The task is to find the biaxial strain in the (110) plane at which Be2C (antifluorite) has a band gap of 0.925 eV, to within 0.010 eV. The calculations use PBEsol in FLEUR. Only the settings 0, +0.8, +1.6 and +2.4 % are available for runs.

We start at 0 % and obtain 1.074 eV. The first result, taken at an end of the range, was too high. This leaves only one direction open. Running with +0.8 % gives 1.014 eV. Still on the same side of the target, we go on to +2.4 %. This gives 0.906 eV. The results at +0.8 % and +2.4 % lie on either side of the target. The run at +1.6 %, between them, yields 0.958 eV. The settings +1.6 % and +2.4 % are neighbours, and the target of 0.925 eV lies between their results. Neither result is within the tolerance. The closest is +2.4 %, with 0.906 eV. A straight line between the two results reaches the target at about +2.11 %.